**Finding the pressure at which CO2 (rutile) reaches a target minimum direct gap**

To answer at which pressure the minimum direct gap of CO2 (rutile) reaches 10.360 eV within 0.030 eV, runs with HISS in the unnamed code are carried out. Prior to the calculations reported here, each structure was relaxed with HSE06+D3. Only the settings 0, 1, 2 and 4 GPa were available for the runs.

With 0 GPa as the first setting, the result is 9.753 eV. Because the opening run already used the outermost setting and came out too low, the search could move in one direction only. The next run used 1 GPa, with the result 9.950 eV. According to a linear estimate from the last two runs, the target lies near 3.1 GPa. The closest available setting, 4 GPa, gives 10.344 eV. Since this result is close enough to the target of 10.360 eV, the search ends.